# Searching crystals that contain carbon for a target longitudinal speed of sound

One at a time, 14 crystals that contain carbon are calculated with GFN1-xTB in tblite until one shows a longitudinal speed of sound of 6.951 km/s, within 0.300 km/s. For each candidate, earlier calculations give the mean nearest-neighbour distance shown in the table.

```
candidate           mean nearest-neighbour distance (Å)
VC (rock salt)                                     2.06
Si5SnC2 (Amm2)                                     2.10
Si7SnC8 (Pm)                                       1.93
Si3C5 (P-43m)                                      1.75
SiC (Imm2)                                         1.82
NbSi5C6 (P3m1)                                     1.94
Ge8Sn3C (Pm)                                       2.36
Ti5C2N3 (R-3m)                                     2.08
Si3Ge4Sn2C (R3m)                                   2.39
Si9GePb2C12 (P3m1)                                 1.96
Si4Ge5Sn2C (Cm)                                    2.33
HfTi3C2N2 (Pmmm)                                   2.11
SiC2 (P3m1)                                        1.71
Si3Ge3PbC (P3m1)                                   2.28
```

Among crystals that contain carbon, a larger mean nearest-neighbour distance has mostly gone with a lower longitudinal speed of sound in earlier results, and this guides the search.

First comes Ti5C2N3, with a longitudinal speed of sound of 8.645 km/s.

Next, because the value is too high, comes Si3Ge3PbC, whose mean nearest-neighbour distance of 2.28 Å is larger. Its result is 5.124 km/s.

Taking a straight line through the last two results, a mean nearest-neighbour distance of about 2.18 Å should meet the target. This makes HfTi3C2N2, at 2.11 Å, the next choice, and it gives 6.993 km/s.

This ends the search: HfTi3C2N2 gives 6.993 km/s, after three runs.